For Ti3Nb2N5 (Immm), the question is what biaxial strain in the (001) plane gives a mean nearest-neighbour distance of 2.1402 Å, within 0.0010 Å. Runs at different settings were calculated in UPET 0.3.1 with PET-MAD-S 1.6. It should be kept in mind that runs are possible only at -1, 0, +1 and +2 %.

At 0 %, the first calculation gives 2.1240 Å.

At this stage the value is too low. Since stretching a crystal usually moves its atoms apart, the search moved to +2 %, and the calculation there gave 2.1401 Å. With this value inside the tolerance, the search is finished.